For Pt2Si (I4/mmm), the Fermi velocity is to reach 10.345 ×10⁵ m/s, within 0.020 ×10⁵ m/s. The strain along [100] under uniaxial stress needed for this is found with vdW-DF-C09 calculations in SIESTA. The available runs are limited to 0, +0.75, +1.5 and +2.25 %.

A first run is made at 0 %. The result is 10.839 ×10⁵ m/s. Too high a result at the end of the range leaves only one direction open. The first run gave such a result. The next run therefore uses +0.75 %. It yields 10.704 ×10⁵ m/s. By a linear estimate from the last two runs, the target lies at about +2.74 %. The next run is at +2.25 %, the closest setting. It gives 10.350 ×10⁵ m/s. This meets the target of 10.345 ×10⁵ m/s within the tolerance. The search is complete.

Every run described so far appears in the table below, in the order in which it was done.

\begin{tabular}{lr}
\hline
strain (\%) & mean Fermi velocity (×10⁵ m/s) \\
\hline
0 & 10.839 \\
0.75 & 10.704 \\
2.25 & 10.350 \\
\hline
\end{tabular}